The question here is which of 10 crystals that contain indium has an effective electron mass of 1.42 mₑ, within 0.02 mₑ. The effective electron mass is calculated for one candidate at a time with revTPSS in VASP 6.6.1. All calculations start from structures relaxed earlier with PBE. Earlier calculations give the band gap of each candidate, as listed below.

\begin{tabular}{lrr}
\hline
candidate & structure & band gap (eV) \\
\hline
Li2In2SiGe3O12 & P1 & 2.800 \\
In2O3 & Pbcn & 0.746 \\
Al2InBN4 & P3m1 & 0.998 \\
Sc2AlInN4 & Cm & 1.331 \\
Sc2Al3GaIn2O12 & R3 & 3.327 \\
RbZr2InO6 & I-42m & 1.712 \\
TaInSi2O8 & I-4m2 & 3.619 \\
Sc3InBN5 & R3m & 0.782 \\
Sc3GaInN5 & R3m & 1.140 \\
Al2GaInSb4 & P1 & 0.407 \\
\hline
\end{tabular}

The choice of the next candidate draws on earlier results for crystals that contain indium: there, a larger band gap mostly accompanies a larger effective electron mass. The first candidate is Sc3InBN5, with an effective electron mass of 0.47 mₑ. Next comes TaInSi2O8, chosen for its larger band gap of 3.619 eV because the last result was too low, and it yields 1.41 mₑ. Here the tolerance is met, and this crystal is the one that was looked for.